Candidate by candidate, HSEsol calculations in VASP test 11 films with (110) faces for an ionisation energy within 0.1 eV of 5.4 eV. A prior relaxation with PBE fixes the crystal structures used here. Earlier calculations already give the band gap of each candidate, listed below.

```
candidate     crystal structure                     film  band gap (eV)
InAs(110)           zinc blende                    8.7 Å          1.348
CsKI2(110)                    –   11 Å, K at the surface          4.230
AlCuS2(110)               I-42d                    7.6 Å          2.922
CsI(110)                      –  11 Å, Cs at the surface          4.384
InN(110)            zinc blende                    3.6 Å          1.958
NaLaO2(110)            I4_1/amd                    5.1 Å          2.300
MgO(110)              rock salt                   13.5 Å          3.497
AlAs(110)           zinc blende                    4.1 Å          2.626
Li3Sb(110)                Fm-3m                    4.6 Å          1.137
InCuSe2(110)              I-42d                    4.1 Å          2.007
InSb(110)           zinc blende                    7.0 Å          0.825
```

In earlier results for films with (110) faces, candidates whose band gap is larger mostly have an ionisation energy that is higher. This guides which one the search tries. For CsKI2(110), the first candidate, the calculation returns 6.2 eV. Too high. We turn to AlCuS2(110), whose band gap is smaller at 2.922 eV, and obtain 6.5 eV. The value for AlCuS2(110) moves the wrong way. Other factors besides the band gap are at work, so we keep searching. Since the value lies above the target, we choose InAs(110) for its smaller band gap, 1.348 eV. Its result is 5.4 eV. This is the crystal the search is after, found after three runs.